Target band gap: candidates among crystals that contain zinc

We search 14 crystals that contain zinc for a band gap of 3.14 eV, allowing 0.10 eV. The band gap of each candidate is computed separately with r2SCAN-L in VASP 6.6.1. All crystals entered the calculations in structures previously relaxed with r2SCAN.

For every candidate, the mean atomic mass is known beforehand and given below.

| candidate | structure | mean atomic mass (u) |
|---|---|---|
| HfZnCu2S4 | I-4 | 62.4 |
| Zn8SO7 | P3m1 | 41.7 |
| CaZn3Ga | I4mm | 61.2 |
| ZnSnO3 | R-3 | 46.4 |
| Cu2ZnSnS4 | I-4 | 54.9 |
| ZnS | wurtzite | 48.7 |
| Zn2SO | Pmc2_1 | 44.7 |
| Zn4PbSe2S3 | I4mm | 72.3 |
| TiZnO3 | R-3 | 32.2 |
| ZnCu2GeTe4 | I-42m | 96.9 |
| ZnO | wurtzite | 40.7 |
| Ti4ZnPbN2 | P-6m2 | 61.5 |
| ZnCu2PbSe4 | I-4 | 89.4 |
| SrZn3Ga | I4mm | 70.7 |

For crystals that contain zinc, earlier results link a higher mean atomic mass to a smaller band gap in most cases. Candidates are picked with this in mind.

Starting with CaZn3Ga, we obtain 0.00 eV. The value is short of the target, so we pick TiZnO3, whose mean atomic mass is lower at 32.2 u. The calculation gives 3.17 eV. The result is close enough to 3.14 eV, and this crystal completes the search.